Finding the biaxial strain in the (0001) plane that gives GaInSbN (P3m1) a chosen mean nearest-neighbour distance

The task: find the biaxial strain in the (0001) plane at which the mean nearest-neighbour distance of GaInSbN (P3m1) comes to 2.2152 Å, within 0.0010 Å. The runs use MACE-MPA-0 in MACE. We may pick from 0, +1, +2 and +3 %. No other setting can be run.

The first run, at 0 %, gives 2.2061 Å. We know that stretching a crystal usually moves its atoms apart. The current value is too low. This points to +2 % as the next setting. The result is 2.2195 Å. The linear estimate from the last two runs is +1.4 %. Nearest to that is +1 %, which gives 2.2128 Å. So no available setting works. The neighbours +1 % and +2 % bracket 2.2152 Å, but both results fall outside the tolerance. +1 % is closest, with 2.2128 Å. A straight line through the two results meets the target at roughly +1.4 %.